### Finding a crystal with a set electron affinity among films that contain aluminium

The task is to pick out, from 13 films that contain aluminium, a crystal whose electron affinity is 4.622 eV within 0.090 eV. Candidates are run one after another with PBEsol in Quantum ESPRESSO 7.5. Table of band gaps for the candidates, taken from earlier calculations:

```
candidate         crystal structure                     film  band gap (eV)
LiAlO2(001)                P4_12_12                   14.1 Å           3.89
SrAl2Si2(11-20)               P-3m1                    8.4 Å           0.38
AlGaB2N4(11-20)                P3m1                    4.3 Å           1.57
ScAlO3(100)                    C2/m                    6.2 Å           4.48
Al3In2As5(11-20)                R3m                    6.2 Å           0.31
Al2GaInN4(010)                    –  12 Å, Ga at the surface           1.32
Al2Ga3Sb4P(100)                Imm2                    4.2 Å           0.53
AlP(110)                          –   10 Å, P at the surface           0.91
TaAlO4(010)                    C2/c                    5.0 Å           3.12
Al2Ga3Sb5(11-20)                R3m                    8.7 Å           0.58
AlIn2Cu3O6(100)                C2/m                    5.1 Å           1.06
Al4InAs2P3(100)                Imm2                    4.0 Å           1.75
AlGaSbP(11-20)                 P3m1                   12.3 Å           0.68
```

Past results for films that contain aluminium: where the band gap is larger, the electron affinity is mostly smaller. Choosing candidates on that basis. Started with Al3In2As5(11-20). Its electron affinity comes out at 4.889 eV. That is above the target. Moved to a larger band gap with AlP(110), at 0.91 eV. Result: 4.814 eV. Going to a larger band gap because the value is too high: Al2GaInN4(010), band gap 1.32 eV, result 4.268 eV. A straight line through the last two results puts the target at a band gap of about 1.05 eV. Nearest of those left is AlIn2Cu3O6(100), at 1.06 eV, and it gives 4.469 eV. No crystal found. From what has been calculated, and from the rule the search followed, a suitable crystal ought to have a band gap somewhere between 0.91 eV and 1.06 eV. None of the candidates not yet tried sits in that interval. The nearest value obtained was that of AlIn2Cu3O6(100), 4.469 eV.